Finding the biaxial strain in the (0001) plane that gives BeF2 (P3_121) the wanted density

The aim is to locate the biaxial strain in the (0001) plane for which BeF2 (P3_121) has a density of 2.342 g/cm³, accurate to 0.005 g/cm³, and VASP 6.6.1 calculations at the PBEsol level serve this purpose. Calculations are available only at -0.75, 0, +0.75 and +1.5 %, so the answer has to be drawn from these settings.

The search begins at 0 %, where the result is 2.311 g/cm³. The result so far was too low, and since stretching a crystal usually lowers its density, the next run used −0.75 %, which gave 2.345 g/cm³. This lies within the tolerance, and the search ended there.